This brief seeks the pressure that brings the lattice parameter a of Sr2ZnWO6 (Fm-3m) to 8.03 Å within 0.01 Å, using PET-OMat-S in UPET 0.3.1. No settings other than 0, 2, 4 and 8 GPa are available for calculation.

Starting at 0 GPa gives 8.07 Å. With the result too high and given that pressure usually shortens the lattice parameters, the search moves to 2 GPa: 8.03 Å. This is within the tolerance, so the search ends.